At what strain along [001] under uniaxial stress does the transverse strain of TiPd (Pmma) reach −0.213 %, within 0.030 %? Calculations with SOGGA in VASP 6.6.1 answer the question. The calculations could be run only at -1, -0.5, +0.5 and +1 %.

At +0.5 %, the first calculation yields −0.152 %.

A known effect guides the next step: a crystal that is stretched in one direction usually shrinks across it. The value so far is too high. So the search moves to +1 %. That run gives −0.299 %.

The search ends without a match. Settings +0.5 % and +1 % are neighbours, and the target of −0.213 % lies between their results. Neither result is within the tolerance, though. The closer of the two is +0.5 %, at −0.152 %. A straight line between them would reach the target at about +0.71 %.